**A target maximum zone-centre phonon frequency without LO shift among crystals of three elements**

One candidate at a time, PET-OMAD-S runs in UPET 0.3.1 look for a crystal among 12 crystals of three elements with a maximum zone-centre phonon frequency without LO shift of 434.2 cm⁻¹, within 30.0 cm⁻¹. Each candidate's volume per atom, taken from earlier calculations:

```
candidate  structure  volume per atom (Å³)
Ga3In2P5         R3m                 22.21
VMoN2          P-6m2                  9.12
ScNbSe3          R-3                 21.59
Ti2WN3        I4/mmm                  9.52
Si3Sn2Pb3        R3m                 30.80
GaInBi2         P3m1                 34.78
Li6AsP        P4/mmm                 14.33
AlIn5P6        P-4m2                 24.49
WSb2O6          Aea2                 13.50
Ba2HgH6       I4/mmm                 14.31
Sc3ZrN4        Pm-3m                 11.26
ZrSi5N8          I-4                 10.56
```

Since a larger volume per atom has mostly meant a lower maximum zone-centre phonon frequency without LO shift for crystals of three elements in earlier results, the next candidate is picked by its volume per atom.

First candidate: VMoN2, with a maximum zone-centre phonon frequency without LO shift of 621.8 cm⁻¹. This is too high. The next candidate should have a larger volume per atom. WSb2O6, at 13.50 Å³, gives 981.5 cm⁻¹. Against the rule of thumb, WSb2O6 lands further from the target. The volume per atom alone does not decide the result, and the search continues. To come down, the next choice is AlIn5P6, whose volume per atom of 24.49 Å³ is larger. It gives 406.7 cm⁻¹. This crystal is the one the search was looking for.